The biaxial strain in the (110) plane that brings Sr2ZrSnO6 (P4/m) to the wanted volume per atom

At what biaxial strain in the (110) plane does Sr2ZrSnO6 (P4/m) reach a volume per atom of 13.872 Å³, to within 0.020 Å³? I run PET-OMat-S calculations in UPET to answer that. Keep in mind that the setup allows -1, -0.5, 0, +0.5 and +1 % and nothing else.

The first result, at 0 %, is 14.021 Å³.

So far the value comes out too high. I choose -0.5 % next because stretching a crystal usually gives it more volume, and it gives 13.922 Å³.

That is the right direction, but not yet far enough. At -1 %, further on, I get 13.826 Å³.

Although 13.872 Å³ falls between the results for the neighbouring settings -1 % and -0.5 %, neither of them comes within the tolerance, so the search ends without a match. Of the two, -1 % comes closest with 13.826 Å³, and interpolating linearly between them puts the target near -0.76 %.